Among 14 crystals of four elements, I searched for one with a formation energy within 0.0800 eV/atom of -1.7827 eV/atom, calculating the candidates one at a time with PBE in SIESTA.

The mean atomic mass of each candidate is already known and is listed below.

\begin{tabular}{lrr}
\hline
candidate & structure & mean atomic mass (u) \\
\hline
TiCoNi2Ge4 & Pm & 64.3 \\
ZrTi3VN5 & I4mm & 35.6 \\
PdIr2RuGe4 & Pm & 110.3 \\
CaPtB2O6 & R-3 & 35.3 \\
Pd4Pt2SiGe2 & Pm & 109.9 \\
Ni4Pt3RuSi8 & Pm & 71.6 \\
Ta2NbCN2 & Ima2 & 82.5 \\
GaInBSb3 & Cm & 93.4 \\
SrZr2PbO6 & P4mm & 57.3 \\
Al8CoNi5Cu2 & Cmmm & 43.5 \\
FeAgSeO & R3m & 64.7 \\
Ni2Ir2SiGe & P3m1 & 100.4 \\
AlGa4SbAs4 & R3m & 72.7 \\
NbWMoSi6 & I4mm & 60.1 \\
\hline
\end{tabular}

Among crystals of four elements, earlier results show that those with a higher mean atomic mass mostly have a higher formation energy. I used this to guide the choice.

I started with FeAgSeO, which gives -0.3579 eV/atom. Since the result is too high, the next candidate has a lower mean atomic mass. I chose CaPtB2O6 (35.3 u), which gives -2.1883 eV/atom. The linear estimate from the last two results is a mean atomic mass of about 41.8 u. Among the remaining crystals, Al8CoNi5Cu2 with 43.5 u is nearest, and its result is -0.5515 eV/atom. A straight line through the last two results puts the target at a mean atomic mass of about 37.3 u. Of the remaining candidates, ZrTi3VN5 comes nearest, at 35.6 u. It gives -1.7471 eV/atom. This meets the target: ZrTi3VN5 gives -1.7471 eV/atom, after four runs in all.